Which of 10 crystals that contain magnesium reaches a band gap of 1.4 eV, within 0.1 eV? To answer this, the band gap is calculated with PBE in CP2K 2026.2, one candidate after another. Structural relaxation had been performed earlier with PBEsol, and the resulting crystal structures were used as they were. The search can draw on the mean atomic mass, known for every candidate and set out in the table below.

```
candidate  structure  mean atomic mass (u)
MgCoTe4       P2_1/c                    99
Mg4SiPbO8      F-43m                    33
MgHfO3        I4/mcm                    50
SrCaMg2O8        P-1                    25
Mg8TeSeS6         Pm                    37
Mg5CdO6           Cm                    27
MgZnW2O8          P2                    49
MgZnAgGe       F-43m                    68
Li2Mg3Au       P-3m1                    47
MgS        rock salt                    28
```

Among crystals that contain magnesium, a higher mean atomic mass has mostly gone together with a smaller band gap in earlier results, which provides a guide for the search.

For the first candidate, MgZnW2O8, the result is 3.1 eV.

Because the value exceeds the target, MgZnAgGe is tried next, since its mean atomic mass of 68 u is higher. It returns 0.0 eV.

Because the value is below the target, MgHfO3 is tried next, since its mean atomic mass of 50 u is lower. It returns 2.1 eV.

After three runs, the search ends without a match. Taken together with the rule that guided the selection, the results so far place the wanted crystal at a mean atomic mass between 50 u and 68 u, yet none of the candidates still untried falls within that interval. The closest result obtained was that of MgHfO3, at 2.1 eV.